This section records a search for the strain along [001] under uniaxial stress that brings the band gap of KSi2BO6 (P2_12_12_1) to 6.124 eV, with a tolerance of 0.010 eV. All runs use r2SCAN in the unnamed plane-wave code. Calculations are available only at the following settings: -3, -1.5, 0, +1.5 and +3 %.

The first setting tried is 0 %, and the value there is 6.188 eV. This is too high, and one run does not show which way to move, so a second run is made at -3 %. It gives 6.242 eV. A linear estimate based on the last two runs gives about +3.6 %. Taking the nearest available setting, +3 %, the result is 6.096 eV. On a straight line through the two latest runs, the target falls at about +1.8 %. At +1.5 %, the nearest setting, the value is 6.147 eV. Neither +1.5 % nor +3 %, which are neighbouring settings, gives a result within the tolerance, although the target of 6.124 eV lies between their values. The better of the pair is +1.5 %, giving 6.147 eV. Interpolating linearly, the target would be met at about +2.2 %.